Finding the thickness of a hydrogen-capped film with (10-10) faces at which SiC (wurtzite) reaches a wanted minimum direct gap

The task is to find the thickness of a hydrogen-capped film with (10-10) faces that brings the minimum direct gap of SiC (wurtzite) to 3.04 eV within 0.01 eV. I use PBE+D4 in VASP for each run. I did not relax the structures again, as this had been done beforehand with PBEsol. Only the following settings can be computed: 8, 10.7, 13.3 and 16 Å.

Starting at 13.3 Å, I get 2.96 eV. The result falls short of the target. I do not yet know the direction, so I try 10.7 Å next, giving 3.04 eV. I am now within the tolerance of the target and stop after two runs.